# Searching sheets that contain selenium for a target interlayer binding energy

This search looks for an interlayer binding energy of 0.40 J/m², within 0.01 J/m², among 10 sheets that contain selenium. Each candidate is calculated in turn with SevenNet-l3i5+D3(BJ) in SevenNet 0.13.0.

The following table lists the layer spacing of every candidate from earlier calculations.

```json
[
  {"candidate": "BiSbSe3", "form": "parallel, Se over a deeper Se", "layer spacing (Å)": 9.3494},
  {"candidate": "GeSeS", "form": "turned 180°, Se over S", "layer spacing (Å)": 6.4078},
  {"candidate": "Bi2Se3", "form": "parallel, Se over a deeper Se", "layer spacing (Å)": 9.5356},
  {"candidate": "Ga2SeS", "form": "turned 180°, Se over S", "layer spacing (Å)": 8.2947},
  {"candidate": "BiSbTe2Se", "form": "parallel, Te over Te", "layer spacing (Å)": 11.1483},
  {"candidate": "Bi2TeSe2", "form": "parallel, Se over Se", "layer spacing (Å)": 10.9711},
  {"candidate": "Sb2TeSe2", "form": "parallel, Se over Te", "layer spacing (Å)": 10.8002},
  {"candidate": "MoSeS", "form": "turned 180°, S over a hollow", "layer spacing (Å)": 6.0888},
  {"candidate": "HfSe2", "form": "parallel, Se over a deeper Se", "layer spacing (Å)": 6.1590},
  {"candidate": "MoSe2", "form": "turned 180°, Se over Mo", "layer spacing (Å)": 6.4431}
]
```

Previous results on sheets that contain selenium indicate that the interlayer binding energy is mostly lower where the layer spacing is larger. The search relies on this trend.

1. The search begins with Bi2Se3. Its interlayer binding energy is 0.38 J/m².
2. The result undershoots. A smaller layer spacing should help, so we take BiSbSe3 (9.3494 Å). It returns 0.40 J/m².

This crystal is therefore the one sought, and the search ends.